## Sr2HfSnO6 (I4/m): adjusting the strain along [110] under uniaxial stress to set the density

The question is at which strain along [110] under uniaxial stress the density of Sr2HfSnO6 (I4/m) reaches 6.87 g/cm³, within 0.01 g/cm³. I answered it with PBE calculations in VASP. The set of possible settings is fixed: -3, -2, -1 and 0 %.

Starting at 0 %, the result is 6.83 g/cm³. So far the value is too low. The next setting follows from the fact that stretching a crystal usually lowers its density, which points to -1 %. Its result is 6.87 g/cm³. With this result inside the tolerance, the search is complete after two runs.